The biaxial strain in the (001) plane needed for a given mean nearest-neighbour distance of Li2AlGaO4 (C2/m)

Here I looked for the biaxial strain in the (001) plane that gives Li2AlGaO4 (C2/m) a mean nearest-neighbour distance of 1.9683 Å, allowing a deviation of 0.0006 Å. All runs used PET-MAD-S 1.6 in UPET. Since the calculations can only be done at 0, +1, +2 and +3 %, the question really comes down to which of these settings gets closest.

Starting at +3 %, the value is 1.9629 Å. Starting at an extreme setting has a useful consequence here: the value was too low, so every remaining candidate lies on the same side. The next run used +2 % and returned 1.9665 Å. The direction was right and the step too small, so the next run goes further, to +1 %, with the result 1.9693 Å. The search ends without a match. The target of 1.9683 Å falls between the results for the neighbouring settings +1 % and +2 %, and both miss it by more than the tolerance. +1 % comes closest, with 1.9693 Å. Interpolating linearly, the target would be reached at roughly +1.4 %.